# Screening crystals that contain cadmium by density of states near the Fermi level

This entry searches 15 crystals that contain cadmium for one whose density of states near the Fermi level is 0.309 states/eV per atom to within 0.020 states/eV per atom. Candidates are calculated one after another with LDA, using Elk 10.4.9. Structural relaxation was done separately, with r2SCAN, prior to the calculations reported here.

For each candidate, the table gives the mean atomic mass, which is known in advance.

```
candidate         structure  mean atomic mass (u)
CdO               rock salt                  64.2
Cd2Pt          antifluorite                 140.0
NbCd                   Pmma                 102.7
CdSiN2                 R-3m                  42.1
KCdI3      cubic perovskite                 106.4
Cd4Te3S               Pm-3m                 108.1
YCdAu2              Heusler                 148.8
CdH2               fluorite                  38.1
CdSnS2               P4/mmm                  73.8
CdPbS2               P4/mmm                  95.9
CdPbP2                P-4m2                  95.4
Zn2CdCu              P4/mmm                  76.7
Cd2SeS                 R-3m                  84.0
LiCd2P2              I4/mmm                  58.7
ZnCdO2               P4/mmm                  52.4
```

Earlier results for crystals that contain cadmium point to a tendency for the density of states near the Fermi level to be higher when the mean atomic mass is higher, and the search makes use of this. The crystal Zn2CdCu comes first, and its density of states near the Fermi level turns out to be 0.224 states/eV per atom. Since the result lies below the target, the next candidate should have a higher mean atomic mass. The crystal CdPbP2, with 95.4 u, gives 0.117 states/eV per atom. The result for CdPbP2 moved away from the target, against the rule of thumb, so the mean atomic mass is clearly not all that counts. The search continues nonetheless. To bring the result up, a crystal with a higher mean atomic mass is needed, and Cd2Pt, with a mean atomic mass of 140.0 u, gives 0.309 states/eV per atom. The crystal Cd2Pt meets the target with 0.309 states/eV per atom, after three runs.